# Which share of Zn replaced by Mg gives Zn4CdO5 (Cm) the wanted density

Runs with SevenNet-0 in SevenNet 0.13.0 were used to locate the share of Zn replaced by Mg at which the density of Zn4CdO5 (Cm) equals 4.19 g/cm³ to within 0.10 g/cm³. Only 0, 25, 50, 75 and 100 % are available as settings for the runs.

I started at 0 %, which gives 5.70 g/cm³. The first result, taken at the outermost setting, exceeded the target. The search can only move one way from there, so 25 % followed, giving 5.19 g/cm³.

Drawing a straight line through the last two results gives roughly 74 %. The next run is at 75 %, the nearest available setting, and gives 4.18 g/cm³. That meets the target within the tolerance, and the search ends there.

For reference, this is the full list of runs, in the sequence they were carried out:

| share replaced (%) | density (g/cm³) |
|---|---|
| 0 | 5.70 |
| 25 | 5.19 |
| 75 | 4.18 |